Here I determine, with PBE calculations in VASP, the strain along [010] under uniaxial stress at which Mg2SiGeN4 (Pc) has a band gap of 3.326 eV within 0.008 eV. I could only run the calculations at -1.5, -0.75, 0, +0.75 and +1.5 %.

At 0 %, the first result is 3.302 eV.

This is below the target, and one run does not show which way to move. A second run at +0.75 % gives 3.260 eV.

A linear estimate from the last two runs puts the target near -0.43 %, so I run at -0.75 %, the closest available setting. It gives 3.342 eV.

I could not find a setting within the tolerance. -0.75 % and 0 % are adjacent settings whose results bracket 3.326 eV, yet both miss it. -0.75 % comes closest, at 3.342 eV. Interpolating linearly between them puts the target at about -0.45 %.